To find which of 11 crystals of space group R-3m reaches an elastic constant C13 of 92 GPa to within 3 GPa, candidates were calculated in turn using PET-OMat-S as implemented in UPET. For each candidate, the volume per atom had already been calculated. These values are as follows.

```
candidate    volume per atom (Å³)
NaHgBr2                    30.036
SiGe4                      23.093
AlNi2Cu4Pt                 12.303
Li3Ni3RuO8                  9.904
Cs2ZrNi3F12                17.091
CuAg2O2                    12.469
InCo3PbS2                  16.461
Bi                         36.677
VMn4Cr2W                   11.930
LiTiS2                     16.061
SrZrN2                     14.744
```

Earlier results for crystals of space group R-3m show that those with a larger volume per atom mostly have a lower elastic constant C13, and this trend guided the choice.

Starting with VMn4Cr2W, the calculation gives an elastic constant C13 of 150 GPa.

The value being too high, the search turns to SiGe4, which has a larger volume per atom (23.093 Å³). Its calculated value is 23 GPa.

A straight line through the last two results puts the target at a volume per atom of about 17.028 Å³. Of the remaining candidates, Cs2ZrNi3F12 comes closest with 17.091 Å³, and it gives 23 GPa.

The value being too low, the search turns to AlNi2Cu4Pt, which has a smaller volume per atom (12.303 Å³). Its calculated value is 96 GPa.

According to a linear estimate, the target corresponds to a volume per atom of about 12.565 Å³. The candidate closest to this among those left is CuAg2O2 (12.469 Å³), with a result of 93 GPa.

Its result meets the target of 92 GPa within the tolerance, which identifies it as the crystal sought.